A wanted elastic constant C44 among crystals with the rock-salt structure

Task: among 10 crystals with the rock-salt structure, find one with an elastic constant C44 of 15.3 GPa, within 2.0 GPa. The elastic constant C44 is calculated one candidate at a time with PW91 in SIESTA 5.4.2.

The mean nearest-neighbour distance of every candidate is known from earlier calculations and listed below.

| candidate | mean nearest-neighbour distance (Å) |
|---|---|
| CdO | 2.3856 |
| CsF | 3.0276 |
| LaN | 2.6628 |
| LaP | 3.0330 |
| CdSe | 2.8691 |
| ZrSi | 2.7034 |
| MgO | 2.1391 |
| RbF | 2.8574 |
| KF | 2.7018 |
| ZrAs | 2.7436 |

Among crystals with the rock-salt structure, those with a larger mean nearest-neighbour distance mostly have a lower elastic constant C44, according to earlier results. The choice follows that.

1. A first run on CsF returns an elastic constant C44 of 9.5 GPa.
2. Too low. A crystal with a smaller mean nearest-neighbour distance comes next: RbF, at 2.8574 Å. It gives 14.2 GPa.

Done in two runs: this crystal is the one that was looked for.